## Which pressure gives the wanted mean nearest-neighbour distance for InAsO4 (Cmmm)

I looked for the pressure at which InAsO4 (Cmmm) has a mean nearest-neighbour distance of 1.8755 Å, within 0.0010 Å. The runs used PBE in the unnamed code. Keep in mind that the settings are limited to 0, 2.5, 5 and 10 GPa.

I started at 0 GPa. That gave 1.9048 Å. So far the value is too high. Since pressure usually brings the atoms closer together, the next setting should be 5 GPa. It gives 1.8890 Å.

A straight line through the two latest results hits the target near 9.3 GPa. The nearest setting is 10 GPa, and there the result was 1.8754 Å. This lies within the tolerance of the target. The search took three runs.